This section determines the pressure for which AlGaIn2N4 (P3m1) attains a minimum direct gap of 0.748 eV, to within 0.010 eV, using PBE calculations in VASP. The calculations are possible at the settings 0, 3, 6, 9 and 12 GPa and at no others.

At 0 GPa, the first run gives a value of 0.532 eV.

The search began at one of the two extreme settings, and the value obtained there was too low. This leaves only the settings on a single side as options, and 3 GPa was run next. It gave 0.596 eV.

A linear estimate from the last two points puts the target at roughly 10.1 GPa. The next run is therefore made at 9 GPa, the nearest available setting, and gives 0.705 eV.

The last two runs define a straight line that crosses the target at about 11.4 GPa. Of the available settings, 12 GPa is closest, and it yields 0.752 eV.

This is close enough to the target to end the search, which took four runs in total.

Each of the runs mentioned above is listed in the table that follows, in the order of calculation.

| pressure (GPa) | minimum direct gap (eV) |
|---|---|
| 0 | 0.532 |
| 3 | 0.596 |
| 9 | 0.705 |
| 12 | 0.752 |